The question is which of 9 crystals that contain cadmium has a shear modulus of 24 GPa, within 1 GPa. The shear modulus is calculated with AM05 in SIESTA 5.4.2, one candidate at a time. The following table gives, for each candidate, the mean nearest-neighbour distance obtained in earlier calculations.

| candidate | structure | mean nearest-neighbour distance (Å) |
|---|---|---|
| MgCdO2 | P3m1 | 2.05 |
| LiCd | Fd-3m | 2.86 |
| CdSe | wurtzite | 2.66 |
| Cd2TeSe | P3m1 | 2.68 |
| Cd2NF | R-3m | 2.38 |
| Zn3CdO4 | P-43m | 2.00 |
| Mg2ZnCdO4 | Pm | 2.01 |
| Na2Cd3Te4 | P-43m | 2.89 |
| RbKCd2F6 | Fm-3m | 2.40 |

Earlier results for crystals that contain cadmium show that those with a larger mean nearest-neighbour distance mostly have a lower shear modulus, and this guides the choice of candidates.

The crystal MgCdO2 comes first, and its shear modulus turns out to be 29 GPa. As the result is too high, the search moves to a larger mean nearest-neighbour distance and takes RbKCd2F6 (2.40 Å), which comes out at 23 GPa. The value is close enough to the target of 24 GPa, so the search ends with this crystal.